We look for the strain along a shortest lattice vector under uniaxial stress that gives BiSb5Te6Se3 (single layer) an ionisation energy of 4.948 eV, within 0.005 eV. Each run is a revPBE+D3(BJ) calculation in CP2K. The crystal structures were relaxed beforehand with another method, PBEsol. Pick the setting from this list: -1.5, 0, +0.75 and +1.5 %. Other values cannot be run.

We start at 0 %. The result is 4.934 eV.

This falls short of the target. One point is not enough to choose a direction. At +0.75 % we get 4.951 eV.

With 4.951 eV at +0.75 %, the target is met. In total we made two runs.